Using PBEsol in the unnamed plane-wave code, we look for the biaxial strain in the (001) plane that brings the in-plane stress of Nb (bcc) to −2.07 GPa, within 0.40 GPa. We treat the settings as a discrete list: -1.5, -0.75, +0.75 and +1.5 %. A run at any value outside this list is not possible.

We begin at +0.75 %, which gives 1.81 GPa.

The last value is too high, and more stretching needs more tensile stress. So we step to −0.75 %, where the calculation returns −2.00 GPa. This is within the tolerance, so the search stops here.